Search over share of As replaced by P for a set mean nearest-neighbour distance of AlGaIn2As4 (P-42m)

The mean nearest-neighbour distance of AlGaIn2As4 (P-42m) should come to 2.467 Å (tolerance 0.009 Å). The share of As replaced by P is varied, and each setting is calculated with LDA in CP2K. Calculations are limited to 0, 25, 50, 75 and 100 %.

At 50 % the result is 2.432 Å. The value is below the target. To learn the direction, 25 % is tried next and gives 2.447 Å. Right direction, too short a step. The next run at 0 % gives 2.492 Å. Between 0 % and 25 % the result passes 2.467 Å, yet both miss the tolerance. There is no setting in between. Best available: 25 %, giving 2.447 Å. By a straight line between the two, the target would be reached at roughly 14 %.